Finding the biaxial strain in the (001) plane at which Sc3AlN4 (I4/mmm) reaches a set elastic constant C33

The elastic constant C33 of Sc3AlN4 (I4/mmm) should reach 415.9 GPa within 2.0 GPa. The biaxial strain in the (001) plane is varied to find the point. Method: PBEsol, program: Quantum ESPRESSO 7.5. The available settings are -1, -0.5, 0, +0.5 and +1 %. No others can be run.

Run 1, at 0 %: 431.8 GPa.

This is too high. One run does not show which way to go, so a second run is made at +1 %. It gives 446.7 GPa.

Drawing a straight line through the two latest runs points to about -1.07 %. So the next run is at -1 %, which gives 416.7 GPa.

This lies within the tolerance. The search ends.